Matching a required formation energy across crystals that contain strontium

The aim was to find, among 10 crystals that contain strontium, a crystal whose formation energy equals -0.76 eV/atom to within 0.10 eV/atom. Each candidate was calculated in turn using PBE in CP2K. Earlier calculations provide the volume per atom of each candidate. These are collected in the following table.

| candidate | structure | volume per atom (Å³) |
|---|---|---|
| Sr2ZrSnO6 | P4/mmm | 14.406 |
| SrZrTiPbO6 | Pmm2 | 13.978 |
| SrCd | CsCl type | 34.757 |
| SrZrSb2 | R-3m | 30.805 |
| Sr2In2SnPb | P3m1 | 34.524 |
| Sr2NbBiO6 | Pmm2 | 17.757 |
| SrTa2SnO6 | P4/mmm | 13.302 |
| Sr2ZrCN4 | C2/m | 14.027 |
| SrZrTiPbO6 | I-4 | 13.461 |
| SrHf2PbO6 | Pmm2 | 14.253 |

Earlier data for crystals that contain strontium suggest that the volume per atom and the formation energy vary together: where the volume per atom is larger, the formation energy is mostly higher as well. The choice of candidates followed this pattern.

The initial candidate was Sr2In2SnPb, whose formation energy came out at -0.43 eV/atom. To lower the value, a candidate with a smaller volume per atom was selected. SrZrSb2, with 30.805 Å³, gave -0.83 eV/atom. As the value lies within the tolerance, this is the crystal sought, found after two runs.